### Search among crystals that contain lead for a set mean nearest-neighbour distance

Which of 13 crystals that contain lead has a mean nearest-neighbour distance of 3.4215 Å, to within 0.0400 Å? Each candidate is calculated in turn with PET-OMAD-S in UPET 0.3.1.

Each candidate's mean atomic mass is available beforehand and is given in the table.

```
candidate                   mean atomic mass (u)
CdPb3Te2Se2 (R-3m)                           143
Si5Ge4Pb3C4 (Pm)                              69
PbS (P6_3/mmc)                               120
Ge2PbC (P-6m2)                                91
TlPbBr3 (cubic perovskite)                   130
Tl3Pb (P6_3/mmc)                             205
TiNbPb2O6 (P4/mmm)                            65
YPbS2 (P4/mmm)                                90
Mg2PbTe2Se (Imm2)                             98
Si9Pb (Imm2)                                  46
Nb3Pb (Cu3Au type)                           121
Cs3SrPb2Cl9 (P-3m1)                           81
ZnPb2H6 (I4/mmm)                              54
```

Candidates are picked using a trend seen in earlier results for crystals that contain lead, where a higher mean atomic mass mostly goes with a larger mean nearest-neighbour distance.

Cs3SrPb2Cl9 is tried first and gives 3.0046 Å. The value is below the target. The next candidate has a higher mean atomic mass: PbS, at 120 u, which gives 2.8594 Å. PbS goes against the expected trend, moving the result away from the target. Other factors besides the mean atomic mass must matter. As the result is too low, the search moves to a higher mean atomic mass, choosing CdPb3Te2Se2 (143 u). This gives 3.0364 Å. Drawing a straight line through the two latest results gives a mean atomic mass of about 193 u. Tl3Pb, with 205 u, is the nearest of those remaining and gives 3.4329 Å. This crystal is therefore the one that was looked for, and no further candidates need checking.